**Screening crystals that contain tellurium for a target formation energy**

The question is which of 9 crystals that contain tellurium reaches a formation energy of -0.804 eV/atom, within 0.030 eV/atom. We answer it by calculating one candidate after the other with optB88-vdW in CP2K.

The following table gives the mean atomic mass of all candidates, known before the search begins.

| candidate | structure | mean atomic mass (u) |
|---|---|---|
| WSn3Te8 | P-6m2 | 130 |
| W2Mo2TeSe7 | Pm | 103 |
| Sc2GeSnTe5 | R3m | 102 |
| PdPtTeS | R3m | 115 |
| Ti2Te3S | P3m1 | 85 |
| ZnPtTeSe | P4/mmm | 117 |
| Al2Ge2Te5 | P-3m1 | 93 |
| Pb5Te2SeS2 | I4mm | 143 |
| Re2TeSe3 | P3m1 | 123 |

For crystals that contain tellurium, earlier results suggest that mean atomic mass and formation energy mostly rise together. A candidate with a higher mean atomic mass is therefore likely to have a higher formation energy, and we choose accordingly. The search opens with W2Mo2TeSe7. Its formation energy is -0.528 eV/atom. This is too high, so we turn to a crystal with a lower mean atomic mass: Ti2Te3S, whose mean atomic mass is 85 u. It gives -0.802 eV/atom. That is close enough to the target of -0.804 eV/atom, so this crystal is our answer.